**Finding the strain along [010] under uniaxial stress at which ScAlGaInO6 (Cm) reaches a target volume per atom**

Task: find the strain along [010] under uniaxial stress that gave ScAlGaInO6 (Cm) a volume per atom of 11.860 Å³, to within 0.010 Å³. The calculations were done with PET-OMat-S in UPET. The available settings were -1.5, 0, +1.5 and +3 %, and no calculations were made between or beyond them.

Starting at 0 %, we found 11.764 Å³.

At this stage the value was too low. It is known that stretching a crystal usually gives it more volume. The search therefore continued with +1.5 %, and the result was 11.858 Å³.

The value was within the tolerance of the target, which ended the search.